The goal is a Fermi velocity of 3.109 ×10⁵ m/s, within 0.010 ×10⁵ m/s, for CrTe (NiAs type). The setting to adjust is the biaxial strain in the (0001) plane, and each run uses r2SCAN in VASP. The crystal structures were relaxed beforehand with PBE, a different method from the one used for these values. Keep in mind that calculations are possible at -1, 0, +1 and +2 % only.

A first calculation at +2 % yields 3.281 ×10⁵ m/s. Since the starting setting was an extreme one and its result came out too high, the search can only move in one direction. Trying 0 % gives 3.105 ×10⁵ m/s. The target of 3.109 ×10⁵ m/s is now met within the tolerance, and the search is complete. For exactly 3.109 ×10⁵ m/s, interpolation between the runs gives a setting of about +0.05 %.